At which biaxial strain in the (001) plane does MnIn4FeO8 (F-43m) have a mean nearest-neighbour distance of 2.0722 Å? A deviation of up to 0.0008 Å is accepted. The search uses PBEsol calculations run in VASP 6.6.1. The set of accessible settings is limited to -1, 0, +1 and +2 %.

The first run is made at 0 %. It gives 2.0801 Å. The last result was too high. It follows from physics that stretching a crystal usually moves its atoms apart. The search accordingly proceeds to -1 %. The run gives 2.0726 Å. This lies within the tolerance. The search ends after two runs.